The following question is considered: at which biaxial strain in the (001) plane is a mean nearest-neighbour distance of 1.6865 Å obtained for LiFePO4 (Pnma), within 0.0006 Å? It is answered by calculations with PBEsol in VASP. The settings open to calculation are restricted to -3, -2, -1 and 0 %.

At 0 %, the first run yields 1.6949 Å. Because the current result is too high and stretching a crystal usually moves its atoms apart, the search proceeds to -2 %. The value found there is 1.6866 Å. With this result the target of 1.6865 Å is reached within the tolerance, and the search is ended.